The question here is which biaxial strain in the (001) plane gives YTaO4 (I-4m2) a volume per atom of 15.06 Å³, within 0.01 Å³. I calculated it with MACE-MPA-0+D3(BJ) in MACE. I have 0, +0.8, +1.6 and +2.4 % to choose from when setting up runs, and nothing in between.

At 0 % the result is 14.97 Å³.

The result so far is too low. Since stretching a crystal usually gives it more volume, I moved to +1.6 %, which gives 15.15 Å³.

Drawing a straight line through the last two results puts the target near +0.80 %. So next is +0.8 %, giving 15.06 Å³.

This lies within the tolerance, which ends the search after three runs.

All runs mentioned so far, in the order I made them:

\begin{tabular}{lr}
\hline
strain (\%) & volume per atom (Å³) \\
\hline
0 & 14.97 \\
1.6 & 15.15 \\
0.8 & 15.06 \\
\hline
\end{tabular}